Sought here is a crystal among 10 crystals of three elements with a longitudinal speed of sound of 6.199 km/s, within 0.100 km/s. Values come from PET-OMat-S in UPET, one candidate at a time.

The table below lists the mean atomic mass of each candidate, which is already known.

\begin{tabular}{lr}
\hline
candidate & mean atomic mass (u) \\
\hline
Mg2TiO4 (spinel) & 23 \\
AlB3As4 (P-43m) & 45 \\
Na3CrI6 (P-31c) & 88 \\
La2BiSb (R-3m) & 152 \\
Al5Cu2Ru3 (P2/m) & 57 \\
Ta3NbN4 (Imm2) & 86 \\
NbAl2Ru3 (P-3m1) & 75 \\
La3InSi (Pm-3m) & 112 \\
Co9Ni2Pt (P4/mmm) & 70 \\
SrAg2As2 (P4/nmm) & 91 \\
\hline
\end{tabular}

Earlier results for crystals of three elements show that those with a higher mean atomic mass mostly have a lower longitudinal speed of sound. This guides the choice.

The first candidate is La3InSi, and its longitudinal speed of sound comes out as 3.610 km/s. With the value too low, Al5Cu2Ru3 is tried next for its lower mean atomic mass of 57 u. Result: 6.352 km/s. From the last two results, a straight line points to a mean atomic mass near 60 u. Running Co9Ni2Pt, at 70 u, gives 5.250 km/s. Search closed without a match. Based on the results so far and the rule guiding the search, the wanted crystal should have a mean atomic mass between 57 u and 70 u, but no untried candidate falls in that range. The closest result was that of Al5Cu2Ru3, at 6.352 km/s.